**A crystal with a given band gap among crystals of three elements**

The task is to find, among 13 crystals of three elements, a crystal whose band gap is 0.7 eV within 0.1 eV. Each candidate is calculated in turn with LAK, using VASP.

From earlier calculations, the candidates have the following formation energies:

| candidate | structure | formation energy (eV/atom) |
|---|---|---|
| GaInSb2 | P-4m2 | -0.29 |
| Ni2RuGe6 | P-3m1 | -0.02 |
| Ga3In2As5 | Imm2 | -0.46 |
| MoPbO4 | I4_1/a | -2.19 |
| Ca3SbN | Pm-3m | -1.15 |
| MgZnTe2 | R3m | -0.78 |
| AlWMo | I4mm | -0.09 |
| SrPtSi3 | I4mm | -0.58 |
| Ti2NiMo | Heusler | -0.24 |
| Ti3AlN | Pm-3m | -0.97 |
| Li3VS4 | P-43m | -1.32 |
| Mg5Te3Se2 | I-4m2 | -1.13 |
| KPt2Se3 | R-3m | -0.80 |

The choice of candidate rests on a trend from earlier results for crystals of three elements. Those with a higher formation energy mostly show a smaller band gap.

Starting with SrPtSi3, the band gap comes out as 0.0 eV. This is too low, so the next candidate has a lower formation energy: Ti3AlN, at -0.97 eV/atom. It gives 0.0 eV. Below the target: the next choice is Ca3SbN, with a lower formation energy of -1.15 eV/atom, giving 0.7 eV. That meets the tolerance. The search ends here after three runs.